Here we search 15 crystals of three elements for one with a minimum direct gap of 3.43 eV, accepting a deviation of 0.10 eV. The calculations, made one candidate at a time, use LDA in CP2K 2026.2. The crystal structures used here had previously been relaxed with PBEsol.

The table below gives the mean atomic mass of each candidate, which is known in advance.

| candidate | mean atomic mass (u) |
|---|---|
| LaSO (Cmce) | 62.3 |
| Si7SnC8 (R3m) | 25.7 |
| Ge2SnN4 (Imma) | 45.7 |
| GaInSe2 (Pmn2_1) | 85.6 |
| K5SnAs3 (P2_1/c) | 59.9 |
| Al2GaN3 (P6_3mc) | 27.6 |
| ZnIn2O4 (Pnma) | 51.3 |
| Y3AlO6 (R3) | 39.0 |
| LaCu3S3 (R-3) | 60.8 |
| ZnN2O6 (Pa-3) | 21.0 |
| Ga3In2N5 (C2) | 50.9 |
| Y5Ga2N7 (R3m) | 48.7 |
| Al3In2Sb5 (R3m) | 91.9 |
| Zn3SnO4 (Cm) | 47.4 |
| Ga5InN6 (Cm) | 45.6 |

It helps to know a trend seen in earlier results for crystals of three elements: a higher mean atomic mass usually comes with a smaller minimum direct gap. We rely on this trend when picking candidates.

A first calculation is made for Al3In2Sb5. The result is 0.51 eV. Since the value is too low, the next candidate should have a lower mean atomic mass. We take Ga5InN6 (45.6 u) and find 1.27 eV. We are below the target, so we look for a lower mean atomic mass. The choice falls on ZnN2O6, with 21.0 u, which gives 3.37 eV. This crystal meets the target within the tolerance, which concludes the search.